# Tuning the Fermi velocity of NbGa3 (I4/mmm) through the biaxial strain in the (001) plane

We look for the biaxial strain in the (001) plane that brings the Fermi velocity of NbGa3 (I4/mmm) to 3.309 ×10⁵ m/s, with a tolerance of 0.010 ×10⁵ m/s. The calculations use PBE as implemented in CP2K. Runs can be carried out at -1.5, -0.75, 0, +0.75 and +1.5 % but not in between or beyond these settings.

The first run, at 0 %, gives 3.373 ×10⁵ m/s.
Since the result is too high and the direction is not yet known, a second run at +0.75 % is needed. It yields 3.306 ×10⁵ m/s.
This is close enough to the target of 3.309 ×10⁵ m/s, within the tolerance, and the search ends after two runs.
Interpolated between the runs, the exact target of 3.309 ×10⁵ m/s falls at approximately +0.716 %.